The question addressed here is at which biaxial strain in the (100) plane the mean nearest-neighbour distance of Pb2SeS (P4/mmm) comes to 3.062 Å within 0.002 Å. Calculations with PBE in GPAW provide the answer. Calculations are available only at the settings -0.75, 0, +0.75 and +1.5 %.

The first run, at 0 %, gives 3.053 Å. The value obtained so far is too low. Since stretching a crystal usually moves its atoms apart, the next run uses +0.75 %, which gives 3.058 Å. A linear estimate from the last two results places the target near +1.35 %. The closest setting available, +1.5 %, yields 3.062 Å. This value lies within the tolerance of the target, so the search stops here.